At what pressure does the density of Co2NiPtSi4 (Pm) come to 8.06 g/cm³, within 0.01 g/cm³? Calculations with PBEsol in GPAW will settle this. We should keep in mind that runs can only be made at the following settings: 0, 1.5, 3, 4.5 and 6 GPa.

Starting at 1.5 GPa, we find 8.12 g/cm³. The value so far is too high. Since pressure raises the density, the next setting should lie on the side this indicates, and so we take 0 GPa, which gives 8.06 g/cm³. This is within the tolerance, and the search is complete after two runs.